**Finding a crystal with a target electron affinity among films that contain antimony**

This search runs through 8 films that contain antimony, one PBE calculation in PySCF at a time, until an electron affinity of 3.96 eV, within 0.04 eV, turns up. All calculations start from crystal structures that PBEsol has already relaxed. The table below shows the band gap of every candidate, taken from earlier calculations.

| candidate | crystal structure | film | band gap (eV) |
|---|---|---|---|
| Al5Sb3As2(100) | I-4m2 | 4.2 Å | 1.3 |
| AlInSbP(11-20) | R3m | 4.2 Å | 1.7 |
| BiSbTe(11-20) | P3m1 | 6.6 Å | 0.3 |
| LaSb(110) | rock salt | 4.6 Å | 0.7 |
| GaSb(10-10) | – | 11 Å, Sb at the surface | 0.4 |
| AlIn2Sb2As(11-20) | P3m1 | 6.6 Å | 0.2 |
| TaGe2Sb(11-20) | R3m | 3.7 Å | 0.5 |
| IrSbTe(100) | Pca2_1 | 12.8 Å | 0.2 |

Among films that contain antimony, a larger band gap mostly goes with a smaller electron affinity, according to earlier results. The search uses this to pick its next candidate.

For Al5Sb3As2(100), the first candidate, the calculation returns 3.72 eV. The result falls short. The next candidate, LaSb(110), has a smaller band gap of 0.7 eV and yields 3.18 eV. LaSb(110) goes the wrong way, which shows that the band gap alone does not decide the outcome. We carry on. To raise the value, we try AlIn2Sb2As(11-20), with a band gap of 0.2 eV, which is smaller. It returns 4.53 eV. A linear estimate from the last two results points to a band gap near 0.4 eV. The closest candidate left is GaSb(10-10), at 0.4 eV, which yields 3.95 eV. This is the crystal the search is after, found after four runs.